# Choosing the biaxial strain in the (001) plane for a set strain normal to the plane in RhSb3 (Im-3)

At which biaxial strain in the (001) plane does the strain normal to the plane of RhSb3 (Im-3) reach -0.61 %, within 0.10 %? Calculations with revTPSS in VASP answer this. Results can be obtained at -2.4, -1.2, +1.2 and +2.4 % only.

The search starts at +2.4 %. The result is -1.25 %. So far the value is too low. It is known that a crystal that is stretched in a plane usually gets thinner across it. This points to -1.2 % as the next setting. The result is 0.68 %. A straight line through the last two runs reaches the target near +1.2 %. The nearest available setting is +1.2 %, which gives -0.65 %. With -0.65 % at +1.2 %, the target of -0.61 % is met.